Among 12 crystals of space group P6_3mc, one is sought whose minimum direct gap equals 2.353 eV to within 0.050 eV. Candidates are calculated one by one with PBE+D3(BJ) in VASP. Earlier calculations give the formation energy for every candidate. The values are as follows.

```json
[
  {"candidate": "CdI2", "formation energy (eV/atom)": -0.862},
  {"candidate": "SrGeO3", "formation energy (eV/atom)": -2.239},
  {"candidate": "WTeSe", "formation energy (eV/atom)": -0.288},
  {"candidate": "In2SbI", "formation energy (eV/atom)": -0.131},
  {"candidate": "GaN", "formation energy (eV/atom)": -0.297},
  {"candidate": "MoTeSe", "formation energy (eV/atom)": -0.455},
  {"candidate": "PbI2", "formation energy (eV/atom)": -0.934},
  {"candidate": "YTeCl", "formation energy (eV/atom)": -1.760},
  {"candidate": "BiTeCl", "formation energy (eV/atom)": -0.631},
  {"candidate": "WSeS", "formation energy (eV/atom)": -0.745},
  {"candidate": "WTeS", "formation energy (eV/atom)": -0.455},
  {"candidate": "LaTeCl", "formation energy (eV/atom)": -1.922}
]
```

Among crystals of space group P6_3mc, a higher formation energy has mostly gone with a smaller minimum direct gap in earlier results. The choice of candidates follows this. SrGeO3 is calculated first and gives a minimum direct gap of 3.138 eV. This is too high, so a crystal with a higher formation energy is next: YTeCl, with −1.760 eV/atom. It gives 2.019 eV. A straight line through the last two results puts the target at a formation energy of about −1.903 eV/atom. Of the remaining candidates, LaTeCl is nearest, with −1.922 eV/atom. It gives 2.362 eV. This crystal fulfils the condition. The search ends after three runs.